**Search over share of Se replaced by Te for a given lattice parameter a of Zn5Se2S3 (C2)**

At which share of Se replaced by Te does the lattice parameter a of Zn5Se2S3 (C2) come to 12.319 Å, within 0.020 Å? Calculations with PET-OMat-S+D3(BJ) in UPET 0.3.1 are used to answer this. Only the following settings can be computed: 0, 25, 50, 75 and 100 %.

At 0 %, the first calculation gives 12.264 Å. Starting from an extreme setting gave a value that is too low. That leaves settings on one side only, and the next run, with 50 %, gives 12.439 Å. From a straight line through the two latest points, the target lies at about 16 %. At 25 %, the nearest setting, the result is 12.353 Å. Between 0 % and 25 % no further setting is available, and the target of 12.319 Å falls between their results. Neither is close enough. 25 % comes nearest with 12.353 Å. A linear estimate puts the target at roughly 15 %.

Runs described in this section are collected below in the order they were carried out.

| share replaced (%) | a (Å) |
|---|---|
| 0 | 12.264 |
| 50 | 12.439 |
| 25 | 12.353 |